Find, with PET-OMAD-S in UPET, the pressure that gives BP (zinc blende) a linear thermal expansion coefficient at 300 K of 1.74 ×10⁻⁶/K within 0.05 ×10⁻⁶/K. Runs are possible only at 0, 5, 10 and 20 GPa.

At 0 GPa: 2.78 ×10⁻⁶/K. Since the first run, at an end setting, already gave a value that is too high, only one side is left. Next: 10 GPa, giving 2.24 ×10⁻⁶/K. Drawing a straight line through the last two results gives roughly 19.3 GPa. The closest setting, 20 GPa, yields 1.73 ×10⁻⁶/K. This lies within the tolerance. Done after three runs.